The target here is an in-plane stress of 3.03 GPa for Cd2GeSnO6 (R3), accepted within 0.30 GPa. Runs at different values of the biaxial strain in the (0001) plane are calculated with PBE in VASP until one meets it. No run can be made at settings other than -1, -0.5, +0.5 and +1 %.

The search starts at -0.5 %, where the result is -1.71 GPa. A result that is too low can be corrected with a known relation, namely that more stretching needs more tensile stress. Following it, the search continues at +0.5 %, which gives 1.65 GPa. From the last two runs, a linear estimate puts the target at about +0.91 %. The run is made at +1 %, the nearest available setting, and gives 3.23 GPa. With this result inside the tolerance, the workflow stops, having used three runs in total.